Calculations with PBE+D3(BJ) in VASP determine at which biaxial strain in the (100) plane the refractive index of BiSBr (Pnma) reaches 2.98, to within 0.01. The accessible settings are limited to -4.5, -3, -1.5 and 0 %.

Run one, at -3 %: 3.01. The value lies above the target. With one point the direction is unknown, so a second run follows at -1.5 %, giving 2.98. With 2.98 at -1.5 %, the target is met after two runs.